Goal: find, among 12 crystals of space group C2, a crystal whose density is 4.65 g/cm³ give or take 0.07 g/cm³. Method: PBEsol, code: VASP, one crystal per run.

For every candidate we already know the mean atomic mass. It is listed below.

```
candidate	mean atomic mass (u)
CsRbRe2N4F4	60
ZnCdCu4Ge2Te8	100
Cd4P6ICl	66
Sc2Au2Se3O3	77
Si2GePbO8	39
K2Hg3Ge2S8	72
AlIn4SbAs2P2	82
YScTi2O7	31
MgZnAs2O7	32
Zn2Sn2SbAs3	89
Zn3CuSiSn3P8	56
Y3Ta2Al3O14	42
```

For crystals of space group C2, earlier results show a density that is mostly higher where the mean atomic mass is higher. We let this guide which candidate to try.

We begin with AlIn4SbAs2P2 and obtain 5.06 g/cm³.

The result is above the target. We move to a lower mean atomic mass and pick K2Hg3Ge2S8 (72 u), which gives 4.64 g/cm³.

That is within the tolerance, so this is the crystal we were looking for.